Among 12 crystals of space group P2_1, a crystal with a minimum direct gap of 7.34 eV, within 0.20 eV, was sought. Candidates were calculated one after another with HSE06@PBE in GPAW 26.7.0. The structures used here had previously been relaxed with PBEsol.

For all candidates, the mean atomic mass had already been established. It is listed below.

```
candidate  mean atomic mass (u)
Cd3Se3O10                  45.9
SiO2                       20.0
Cs2HgCl4                   86.9
Cs2HgI4                   139.1
YTaO4                      55.6
Cd3S3O10                   37.1
SiCO4                      17.3
MgZnSi2N4                  25.2
LiGaS2                     35.2
ZnH4SeN2                   22.0
TaAlO4                     45.3
Cd3Te3O10                  55.0
```

In selecting candidates, I relied on the trend found earlier for crystals of space group P2_1: those with a higher mean atomic mass mostly showed a smaller minimum direct gap. Starting with Cd3S3O10, the minimum direct gap was found to be 5.02 eV. To bring the value up, the search moved to a lower mean atomic mass: SiCO4, with 17.3 u, gave 8.47 eV. Based on a linear estimate from the last two results, the target corresponded to a mean atomic mass of about 23.8 u. Next came MgZnSi2N4, the nearest remaining candidate (25.2 u), which gave 5.52 eV. A straight line through the last two results gave about 20.3 u for the mean atomic mass at the target. The candidate left closest to this was SiO2, at 20.0 u, and it gave 7.42 eV. This was the crystal that had been sought, and the search ended there.